There are 10 films that contain sulfur to choose from. We want one with an ionisation energy of 5.360 eV, give or take 0.090 eV. We calculate one candidate at a time with HSE06@PBE in GPAW. The crystal structures were relaxed with PBEsol before these calculations.

The table below lists the band gap of each candidate. These values come from earlier calculations.

```
candidate              crystal structure                    film  band gap (eV)
ZnSiS3(010)                           Cc                  22.2 Å           2.75
MgZn3Se2S2(11-20)                   P3m1                   5.9 Å           3.56
Rb3Sr3C3S2O7F3(11-20)                  –   8 Å, S at the surface           4.23
GeSnS2(010)                           Cm                   5.9 Å           0.84
BaPbS2(11-20)                       R-3m                   4.3 Å           3.22
Mg2SeS(11-20)                       R-3m                   5.6 Å           1.35
LiGaS2(110)                       Pna2_1                  10.1 Å           2.98
Li2In2SeS3(11-20)                      –  8 Å, Se at the surface           3.33
LiZnPS4(100)                         I-4                  11.4 Å           3.78
In2SeS(100)                       Pmn2_1                   4.0 Å           1.90
```

The choice was guided by earlier results for films that contain sulfur. In that group, those with a larger band gap mostly have a higher ionisation energy.

1. Our first candidate is ZnSiS3(010), with a calculated ionisation energy of 6.678 eV.
2. That value is too high. We move to a smaller band gap and take Mg2SeS(11-20), whose band gap is 1.35 eV. The result is 5.211 eV.
3. This is too low. So we pick a crystal with a larger band gap: In2SeS(100), with 1.90 eV. It gives 5.825 eV.

The closest result was Mg2SeS(11-20)'s, at 5.211 eV. It is still outside the range where the wanted crystal should be. That range is 1.35 eV to 1.90 eV for the band gap, based on the results so far and the search rule. No untried candidate falls inside it, so the search ends here.